To find which of 11 crystals of space group Cm has a formation energy of -0.1475 eV/atom within 0.0300 eV/atom, candidates are calculated singly with optB88-vdW in SIESTA.

Known values of the mean atomic mass for all candidates are given below.

\begin{tabular}{lr}
\hline
candidate & mean atomic mass (u) \\
\hline
Bi3As & 175 \\
Nb3W3C5 & 81 \\
CoNiRu2 & 80 \\
AlGa3AsP3 & 50 \\
Al2TeSe & 65 \\
Si3Ge4Sn2C & 62 \\
In5Ag4Au3 & 133 \\
AlGa3In2As6 & 76 \\
Al2CoNi & 43 \\
GeBiSbTe4 & 131 \\
Al6AsP5 & 33 \\
\hline
\end{tabular}

The choice among crystals of space group Cm is guided by earlier results. Within crystals of space group Cm, a higher mean atomic mass mostly comes with a higher formation energy.

Al2TeSe comes first and gives a formation energy of -0.6711 eV/atom.

With the value too low, the next candidate is In5Ag4Au3, with a higher mean atomic mass (133 u). It yields -0.0393 eV/atom.

A straight line through the last two points suggests a mean atomic mass of about 121 u, so GeBiSbTe4, with 131 u, is next. It gives -0.1677 eV/atom.

This is the crystal sought. The search took three runs.